This search sought the biaxial strain in the (0001) plane giving MgZn3O4 (P3m1) a strain normal to the plane of −0.475 %, within 0.100 %. All runs used PBE with VASP 6.6.1. Runs were possible only at -1, -0.5, +0.5 and +1 %.

A first calculation at −1 % returned 0.950 %.

The value so far was too high. Since a crystal that is stretched in a plane usually gets thinner across it, the next run used −0.5 %, which gave 0.485 %.

From a straight line through the last two points, the target lay at about +0.53 %. A run at the nearest available setting, +0.5 %, returned −0.486 %.

As this lay within the tolerance, the search stopped here, having used three runs.